At which pressure does the volume per atom of H4CSN2 (P2_1/c) reach 11.551 Å³, within 0.100 Å³? Calculations with r2SCAN+D4 in the unnamed plane-wave code answer this question. At present, runs can be set up at 0, 2, 4 and 8 GPa only.

With the first setting, 4 GPa, the value is 9.706 Å³.

Because pressure lowers the volume per atom, a value that is too low calls for a move toward 0 GPa. The run there gives 11.575 Å³.

With this, the search is complete after two runs.

By interpolation, the value of exactly 11.551 Å³ corresponds to about 0.05 GPa.